We want to find the pressure at which MoAsI (Pnma) has a lattice parameter b of 3.358 Å, give or take 0.004 Å. To do so, we run calculations with PBE+D3(BJ) in GPAW. It helps to keep in mind that the calculations cover just 0, 2, 4 and 6 GPa, and nothing beyond these settings.

At 0 GPa, the starting point, the result is 3.420 Å.

The value so far is too high. Since pressure usually shortens the lattice parameters, the next setting to try is 4 GPa, on the side this points to. It gives 3.360 Å.

The value now falls within the accepted range around the target, so the search is complete after two runs.